**A search among crystals that contain silicon for a chosen bulk modulus**

Among 11 crystals that contain silicon, we look for a bulk modulus of 81.06 GPa, within 5.00 GPa. Calculations with PET-OMAD-S in UPET 0.3.1 test the candidates one after another. Each candidate has a known volume per atom. These values come from earlier calculations and are listed below.

| candidate | volume per atom (Å³) |
|---|---|
| Si2Ge3Sn (Cm) | 23.429 |
| TiSiO4 (F-43m) | 20.554 |
| SiGe3Sn2 (P3m1) | 26.003 |
| GaAgSiSe4 (I-4) | 24.599 |
| Si2SnN4 (P2_1/m) | 12.351 |
| SiGe2 (I4_1/amd) | 21.694 |
| TiSi2C3 (I-4m2) | 11.217 |
| MoSi2 (P6_222) | 13.216 |
| ZrSiSe (P4/nmm) | 17.954 |
| Si4Ge3Pb2C3 (P3m1) | 18.187 |
| HfTi2Ta2Si5 (R3m) | 16.658 |

The choice is guided by earlier results. In crystals that contain silicon, a larger volume per atom mostly comes with a lower bulk modulus.

The search begins with GaAgSiSe4. It gives 35.45 GPa.

Below target, so the search turns to a smaller volume per atom. SiGe2 has 21.694 Å³ and gives 71.50 GPa.

The linear estimate is a volume per atom of about 20.924 Å³. Nearest among the rest is TiSiO4, with 20.554 Å³. Its result is 112.28 GPa.

After three runs, no match has turned up. The guiding rule, together with these results, places the wanted volume per atom between 20.554 Å³ and 21.694 Å³. No candidate left to try lies inside that window. Of all the crystals computed, SiGe2 came nearest, with 71.50 GPa.